**Setting the biaxial strain in the (001) plane for a target Fermi velocity in NbMoN2 (Pmm2)**

Which biaxial strain in the (001) plane brings the Fermi velocity of NbMoN2 (Pmm2) to 4.68 ×10⁵ m/s, give or take 0.01 ×10⁵ m/s? Runs with PBEsol in VASP 6.6.1 settle it. The available runs cover -3.6, -2.4, -1.2 and 0 % and nothing in between.

At 0 %, the first calculation yields 4.59 ×10⁵ m/s. The search began at one boundary of the settings, where the value proved too low. Moving to the only side left, it tries -2.4 % and finds 4.75 ×10⁵ m/s.

The last two results, joined by a straight line, suggest about -1.3 %. At -1.2 %, the nearest setting on offer, the value is 4.68 ×10⁵ m/s. The value meets the target of 4.68 ×10⁵ m/s within the tolerance. The search is complete after three runs.